Calculations with PBE in VASP 6.6.1 are used to find the biaxial strain in the (0001) plane at which the static permittivity of LuYO3 (P3m1) equals 25.94 within 0.20. Only the settings 0, +1.2, +2.4 and +3.6 % are available for calculation, and no values in between can be run.

The search begins at 0 %, with a result of 21.25. The first run used the setting at one end of the range, and its result was too low. Only settings on one side remain, so the next run used +1.2 %, which gave 22.43. The result moved the right way, though not far enough. At +2.4 %, the next run gives 24.09. By a straight line through the last two runs, the target lies at about +3.7 %. Taking the nearest setting, +3.6 %, the result is 26.05. This is within the tolerance. The search is complete after four runs.